What we set out to find was the pressure that brought the lattice parameter a of YScAlN3 (Amm2) to 4.50 Å within 0.01 Å, using MACE-MPA-0 calculations in MACE. Only the settings 0, 4, 8 and 12 GPa are admissible for the calculations.

We started at 0 GPa and got 4.55 Å. Since pressure usually shortens the lattice parameters, and our value was too high, we went to 4 GPa next. It came out at 4.52 Å. From the last two runs, a linear estimate gave about 6.7 GPa. We could not run exactly there, so we took 8 GPa and got 4.49 Å. That landed within the tolerance, which ended the search.